Screening crystals that contain oxygen by entropy at 298 K

Here the search runs over 13 crystals that contain oxygen. The aim is an entropy at 298 K of 21.48 J/(K·mol of atoms), within 1.00 J/(K·mol of atoms), and each candidate is calculated separately with PBEsol in Quantum ESPRESSO.

Previous calculations provide the volume per atom for all candidates. They are shown in the table that follows.

```
candidate  structure  volume per atom (Å³)
KNbO3            R3m                  12.8
BaMoO4        I4_1/a                  16.5
SrO        rock salt                  16.8
Y2AsPO8        I-4m2                  12.6
GeO2        I4_1/amd                  10.5
RbBrO3           R3m                  17.7
BaTiO3           R3m                  12.8
Rb2HgO2       I4/mmm                  23.9
LiNbO3          P6_3                   9.9
Cs2HgO2       I4/mmm                  27.5
RuSiO4        I4_1md                   9.1
BaO2          I4/mmm                  16.3
CaZnC2O6         R-3                  10.6
```

Among crystals that contain oxygen, a larger volume per atom has mostly gone together with a higher entropy at 298 K in earlier results, and the search makes use of this.

1. For Y2AsPO8, the first candidate, the calculation gives an entropy at 298 K of 17.57 J/(K·mol of atoms).
2. To bring the value up, we move to a larger volume per atom and take BaO2, at 16.3 Å³. The calculation gives 30.48 J/(K·mol of atoms).
3. The result lies above the target. We therefore turn to a crystal with a smaller volume per atom, namely KNbO3 (12.8 Å³), and obtain 20.75 J/(K·mol of atoms).

Since the result is within the tolerance, the search has found its crystal.